The target was a mean nearest-neighbour distance of 2.771 Å for Mg4TeSe3 (Pm-3m), within 0.003 Å, reached by varying the biaxial strain in the (111) plane. The calculations used HISS in the unnamed code. Runs were possible only at -2, -1, 0, +1 and +2 %.

At 0 %, the first run gave 2.796 Å.

The last value came out too high. As stretching a crystal usually moves its atoms apart, the appropriate side was clear, and −2 % produced 2.770 Å. The tolerance was met at this point, and the search for 2.771 Å was complete.